This entry records a search for the biaxial strain in the (010) plane at which Si3SnO8 (C2/m) has a mean nearest-neighbour distance of 1.816 Å, to within 0.001 Å. All runs use PBE in VASP. Only the settings -3, -2, -1 and 0 % were available for the calculations.

At 0 %, the result was 1.818 Å. The present result is too high, and because stretching a crystal usually moves its atoms apart, the appropriate side of the range is clear. The next run, at -2 %, returned 1.804 Å. The target is enclosed by the runs at -2 % and 0 %. A run at -1 %, which lies between them, gave 1.816 Å. The target is thus met within the tolerance, and the search concludes.